## Target Young's modulus within crystals of four elements

Target: a Young's modulus of 163 GPa, within 6 GPa, among 12 crystals of four elements. Calculations run one candidate at a time, with SevenNet-0+D3(BJ) in SevenNet.

From earlier calculations, volume per atom for each candidate is as follows.

```
candidate,structure,volume per atom (Å³)
Al2GaInO6,Cm,10.93
Ti2BrN2F,Pmm2,14.64
In2BrClO2,Pmm2,20.96
In2SiGeO7,Imma,10.26
AlGaCu2O4,P-3m1,10.53
LaScAl2O6,P2_1/c,12.22
Al2Ga2Sb3As,Cm,27.28
LiSn2BiO6,P4/mmm,13.24
La2YCu3O6,C2/m,17.06
HfTiBr2N2,P2_1/m,19.33
HfSiN2O,Cc,15.14
Na3AlSiSe,Ima2,23.99
```

Earlier results for crystals of four elements show that those with a larger volume per atom mostly have a lower Young's modulus. This guides the choice.

First candidate: La2YCu3O6, with a Young's modulus of 62 GPa. To raise the result, the next crystal has a smaller volume per atom: In2SiGeO7, at 10.26 Å³. Its calculation gives 218 GPa. A straight line through the last two results puts the target at a volume per atom of about 12.66 Å³. Of those left, LaScAl2O6 comes nearest (12.22 Å³) and gives 151 GPa. Linear estimate from the last two results: a volume per atom of about 11.87 Å³. Next is Al2GaInO6 (10.93 Å³), the closest left, with 160 GPa. Close enough to 163 GPa, so this crystal is the one looked for.